At what pressure does the basal-plane Drude plasma energy of CoPtO2 (R-3m) reach 5.751 eV, within 0.006 eV? Calculations with PBEsol in Quantum ESPRESSO answer the question. Runs were possible at a fixed set of values, namely 0, 1.5, 3 and 4.5 GPa.

We start at 0 GPa. The result is 5.713 eV.

The first run sat at one end of the range of settings, and its result came out too low. That leaves settings on one side only. The next run, at 3 GPa, gives 5.794 eV.

A linear estimate from the last two runs puts the target near 1.4 GPa. We run at 1.5 GPa, the nearest setting. The result is 5.753 eV.

This meets the target closely enough, and the search ends.

The table below lists every run described above, in the order in which it was made.

```
pressure (GPa)  basal-plane Drude plasma energy (eV)
0                                              5.713
3                                              5.794
1.5                                            5.753
```